Using LDA in VASP 6.6.1, we calculate the band gap of 13 crystals that contain yttrium, one at a time, until we find one at 2.80 eV within 0.10 eV. For the geometry, we relied on structures that had already been relaxed with PBE. The following table gives the known mean atomic mass for every candidate.

| candidate | mean atomic mass (u) |
|---|---|
| Y5Si3C (P6_3/mcm) | 60.09 |
| Y2ScInN4 (I-4m2) | 49.20 |
| Y2SO2 (P-3m1) | 48.37 |
| YGa9In2N12 (P1) | 46.42 |
| RbYCr2O6 (P4/mmm) | 37.44 |
| Y2O3 (P2_1/m) | 45.16 |
| YAl3O6 (C2/m) | 26.58 |
| YInSiGeO7 (P1) | 37.86 |
| YAl4GaN6 (C2) | 29.22 |
| LaYSc2O6 (P-6m2) | 41.37 |
| Y2Al3BN6 (Cm) | 29.47 |
| YCoCu (Imma) | 70.46 |
| Y4MgScFe2 (R-3m) | 67.07 |

Among crystals that contain yttrium, a higher mean atomic mass usually goes with a smaller band gap, according to earlier results. This helps us decide which candidate to try next.

First up is YInSiGeO7. Its band gap is 2.97 eV. That is too high, so next we take a crystal with a higher mean atomic mass: LaYSc2O6, whose mean atomic mass is 41.37 u. It gives 3.05 eV. LaYSc2O6 did not behave as the rule of thumb suggested: its result moved away from the target. So the mean atomic mass is not the whole story, and we keep searching. We are too high, which points to a crystal with a higher mean atomic mass. With 45.16 u, Y2O3 fits, and it gives 2.73 eV. That makes this crystal the one we wanted, and the search is done.